I looked for a crystal among 12 point defects in crystals that contain phosphorus with a change in volume per atom of 1.38 % within 0.10 %, calculating one candidate at a time with PET-MAD-S 1.6+D3(BJ) in UPET.

Below is the distance to the site's neighbours of each candidate, taken from earlier calculations.

| candidate | crystal structure | defect | mean distance to neighbours (Å) |
|---|---|---|---|
| Al2GaP3 | P3m1 | Cd-doped, cell of 24 atoms | 2.482 |
| GaBP2 | R3m | Si-doped, cell of 28 atoms | 2.205 |
| GaP | R-3m | Ge-doped, +0.75% biaxial strain in the (0001) plane, cell of 28 atoms | 2.366 |
| Ga4AsP3 | Amm2 | Zn-doped, cell of 32 atoms | 2.346 |
| Ga2In2AsP3 | Pmm2 | 16.7% Ge | 2.498 |
| In6AsP5 | Cm | Se-doped, cell of 24 atoms | 2.714 |
| In6As5P | C222 | Te-doped, cell of 24 atoms | 2.869 |
| Al4Ga3As5P2 | Cm | 12.5% Sn | 2.579 |
| Ga5As3P2 | R3m | C-doped, cell of 40 atoms | 2.051 |
| AlIn3P4 | P-43m | Hg-doped, cell of 32 atoms | 2.525 |
| AlP | zinc blende | Se-doped, cell of 54 atoms | 2.501 |
| TaNbP4 | Cm | Sn-doped, cell of 36 atoms | 2.898 |

For point defects in crystals that contain phosphorus, earlier results show a larger change in volume per atom mostly in those with a larger distance to the site's neighbours. The search follows this. C-doped Ga5As3P2 comes first. The calculation gives -2.40 %. Too low. I moved to a larger distance to the site's neighbours with Se-doped In6AsP5 (2.714 Å), which gives 1.33 %. This crystal is the one being sought, so the search ends after two runs.